# Finding the biaxial strain in the (0001) plane that gives CrMoCN (P3m1) a chosen strain normal to the plane

At which biaxial strain in the (0001) plane does the strain normal to the plane of CrMoCN (P3m1) reach −0.9 %, within 0.1 %? Calculations with PBEsol in Quantum ESPRESSO answer this. Runs can be made at -2, -1, +1 and +2 % only.

The search starts at −2 %. This gives 1.0 %. So far the value was too high. The search moved to +1 % because a crystal that is stretched in a plane usually gets thinner across it. This run gave −0.4 %. A linear estimate from the last two runs puts the target near +2.1 %. The closest setting is +2 %, which gives −0.9 %. This is close enough to the target. The search took three runs in all.